The task is set for In3Cu2Sn (Amm2). At which pressure does its lattice parameter a come to 4.366 Å, within 0.004 Å? Calculations with r2SCAN in VASP 6.6.1 are used to answer this. Only the settings 0, 1.5, 3 and 4.5 GPa are available for runs.

The search is started at 0 GPa. The result is 4.406 Å.

The present value is too high. The side to search is set by a known relation: pressure usually shortens the lattice parameters. Accordingly 3 GPa is used. It yields 4.373 Å.

The step went the right way. It fell short, so 4.5 GPa is taken next. It gives 4.355 Å.

No setting meets the tolerance. The target of 4.366 Å lies between the results of 3 GPa and 4.5 GPa, which are neighbours among the available settings. Neither result is close enough. The nearest is obtained with 3 GPa, at 4.373 Å. A straight line between the two results reaches the target at about 3.6 GPa.